# Which of the crystals of space group Pm-3m has the target mean nearest-neighbour distance?

Using r2SCAN in the unnamed plane-wave code, we go through 15 crystals of space group Pm-3m one by one, looking for a mean nearest-neighbour distance of 2.2830 Å within 0.0300 Å.

The table below lists the mean atomic mass of each candidate, which is already known.

```json
[
  {"candidate": "Sc3InN4", "mean atomic mass (u)": 38},
  {"candidate": "Ti4Fe8Sn3C", "mean atomic mass (u)": 63},
  {"candidate": "TaO", "mean atomic mass (u)": 98},
  {"candidate": "V4N3O", "mean atomic mass (u)": 33},
  {"candidate": "La4O", "mean atomic mass (u)": 114},
  {"candidate": "NaLi3F4", "mean atomic mass (u)": 15},
  {"candidate": "CeZr3O8", "mean atomic mass (u)": 45},
  {"candidate": "VO", "mean atomic mass (u)": 33},
  {"candidate": "Ni2AuSn", "mean atomic mass (u)": 108},
  {"candidate": "Zr3HfN4", "mean atomic mass (u)": 64},
  {"candidate": "Sc3HfN4", "mean atomic mass (u)": 46},
  {"candidate": "Y4O", "mean atomic mass (u)": 74},
  {"candidate": "La3MgO", "mean atomic mass (u)": 91},
  {"candidate": "Ca3GeO", "mean atomic mass (u)": 42},
  {"candidate": "Sc4O", "mean atomic mass (u)": 39}
]
```

Earlier results for crystals of space group Pm-3m show that those with a higher mean atomic mass mostly have a larger mean nearest-neighbour distance, which helps choose where to look next.

1. First up is Sc4O, with a mean nearest-neighbour distance of 2.4655 Å.
2. Being too high, this points towards a lower mean atomic mass. The candidate NaLi3F4, with a mean atomic mass of 15 u, gives 2.1021 Å.
3. That is too low, so a crystal with a higher mean atomic mass is next: V4N3O, whose mean atomic mass is 33 u. It gives 2.0569 Å.
4. With V4N3O, the result went the wrong way despite the rule of thumb. The mean atomic mass is not the whole story, but we continue. Since the value is too low, the search moves to Sc3InN4, whose mean atomic mass is higher at 38 u. Its result is 2.2715 Å.

With that, the crystal we were after is found, after four runs.